This section identifies which of 13 crystals of space group I4/mmm that contain fluorine has an elastic constant C11 of 164.3 GPa, within 5.0 GPa. The elastic constant C11 is calculated for one candidate at a time with SevenNet-l3i5 in SevenNet. From earlier calculations, the candidates have the following values of mean nearest-neighbour distance.

| candidate | mean nearest-neighbour distance (Å) |
|---|---|
| NaLi2F3 | 2.03 |
| K2CaF4 | 2.33 |
| Eu3In2O5F2 | 2.30 |
| Cs2CdF4 | 2.48 |
| Sc2Pb3O5F2 | 2.25 |
| Cd4CF4 | 2.32 |
| Cs2RbF3 | 2.92 |
| Cs2AuF4 | 2.46 |
| Li4CuF5 | 2.01 |
| Cs2CdCl2F2 | 2.53 |
| Sr2Ti2P2OF2 | 2.38 |
| NaLi4F5 | 2.01 |
| Mg3In2O5F2 | 2.08 |

The choice of candidates rests on a trend seen in earlier results for crystals of space group I4/mmm that contain fluorine, where a larger mean nearest-neighbour distance mostly comes with a lower elastic constant C11.

Calculated first, Cs2RbF3 has an elastic constant C11 of 35.3 GPa. This is too low, so a crystal with a smaller mean nearest-neighbour distance is taken next: Eu3In2O5F2, whose mean nearest-neighbour distance is 2.30 Å. It gives 151.7 GPa. Following a straight line through the two most recent results leads to a mean nearest-neighbour distance near 2.23 Å. The next candidate is therefore Sc2Pb3O5F2, at 2.25 Å, giving 167.5 GPa. This crystal thus meets the target of 164.3 GPa within the tolerance and ends the search after three runs.